### Zr2HfPb3O9 (P3m1): adjusting biaxial strain in the (0001) plane to reach a chosen volume per atom

We want to find the biaxial strain in the (0001) plane at which the volume per atom of Zr2HfPb3O9 (P3m1) reaches 15.3 Å³, within 0.1 Å³. To answer this, we run calculations with SevenNet-l3i5 in SevenNet. Our runs are limited to the settings -1.5, 0, +1.5 and +3 %.

The search starts at 0 %, where the result is 15.1 Å³.

The current value is too low, and stretching a crystal usually gives it more volume. The next setting is therefore +3 %. It returns 15.6 Å³.

Drawing a straight line through the last two results, we place the target at about +1.2 %. At +1.5 %, the nearest setting we can use, the result is 15.3 Å³.

Since the value is within the tolerance, the search ends.

Here are all the runs described above, listed from first to last:

| strain (%) | volume per atom (Å³) |
|---|---|
| 0 | 15.1 |
| 3 | 15.6 |
| 1.5 | 15.3 |